At which pressure does MgH2 (rutile) have an effective hole mass of 0.913 mₑ? A deviation of up to 0.004 mₑ is accepted. The search uses PW91 calculations run in FLEUR. The geometries come from a prior relaxation with PBE. The set of accessible settings is limited to 0, 4, 8 and 16 GPa.

A first run at 0 GPa gives 1.001 mₑ. Run 1 used the outermost setting. The value was above the target. Settings past this end do not exist. The search therefore continues inward with 8 GPa. This run gives 0.967 mₑ. A linear estimate from the last two runs gives about 20.7 GPa. The closest setting available is 16 GPa. The run there gives 0.916 mₑ. This lies within the tolerance. The search ends after three runs.